Biaxial strain in the (001) plane and the mean nearest-neighbour distance of FeNi (P4/mmm)

Target: a mean nearest-neighbour distance of 2.4985 Å (within 0.0020 Å) for FeNi (P4/mmm). The biaxial strain in the (001) plane is varied and each setting is calculated with CHGNet 0.3.0 in the chgnet package. The answer is limited to the computed settings, which are -1, -0.5, 0, +0.5 and +1 %.

Starting at 0 %, the run gives 2.4859 Å. So far the value is too low. It is known that stretching a crystal usually moves its atoms apart. Accordingly +0.5 % is tried next and yields 2.4983 Å. With this run the target of 2.4985 Å is reached within the tolerance, after two runs in all.